Among 14 crystals that contain zinc, one was sought with a density of states near the Fermi level of 0.19 states/eV per atom, within 0.01 states/eV per atom. The r2SCAN+rVV10 calculations, run in VASP, took one candidate at a time. All crystal structures had been relaxed beforehand using rev-vdW-DF2. For each candidate, the mean atomic mass was known beforehand:

| candidate | structure | mean atomic mass (u) |
|---|---|---|
| ZnHgSn2O4 | P4mm | 71 |
| ZnGeSeS | Amm2 | 62 |
| ZnPbSeS | Amm2 | 96 |
| ZnCdO2 | P4/mmm | 52 |
| ZnCdPBr | R3m | 72 |
| Zn2SnTe2Se | P3m1 | 97 |
| ZnSnSe2 | Imma | 86 |
| ZnSnN2 | P-6m2 | 53 |
| ZnNiN2Cl2 | Amm2 | 37 |
| ZnCu3S4 | P4mm | 48 |
| ZnCuSn2O4 | P4mm | 54 |
| Zn2TeSe | C2/m | 84 |
| ZnSiN2 | P-6m2 | 30 |
| Zn4P3 | R-3m | 51 |

Previous calculations on crystals that contain zinc had shown a tendency for the density of states near the Fermi level to be lower when the mean atomic mass was higher. That tendency guided which candidate came next.

ZnCdPBr was calculated first. Its density of states near the Fermi level came to 0.08 states/eV per atom. The result fell short, so a crystal with a lower mean atomic mass came next. ZnSnN2, at 53 u, gave 0.19 states/eV per atom. ZnSnN2 gave 0.19 states/eV per atom, close enough to 0.19 states/eV per atom. In all, two runs were needed.